At which biaxial strain in the (0001) plane does the mean nearest-neighbour distance of AlGa2P3 (P3m1) reach 2.3515 Å, within 0.0030 Å? I answer this question with PBEsol calculations in the unnamed code. I can only run the calculation at the following settings: -1.2, 0, +1.2 and +2.4 %.

The first run, at -1.2 %, gives 2.3421 Å.

My result is too low at this point. Since stretching a crystal usually moves its atoms apart, the next setting should be +1.2 %. It gives 2.3623 Å.

A linear estimate based on the last two runs gives about -0.1 %. Since 0 % is the nearest setting available, I run it and find 2.3581 Å.

The search ends without a match. -1.2 % and 0 % are neighbouring settings whose results bracket 2.3515 Å, yet both miss the tolerance. I report 0 % as the closest, at 2.3581 Å, and a linear interpolation puts the target near -0.5 %.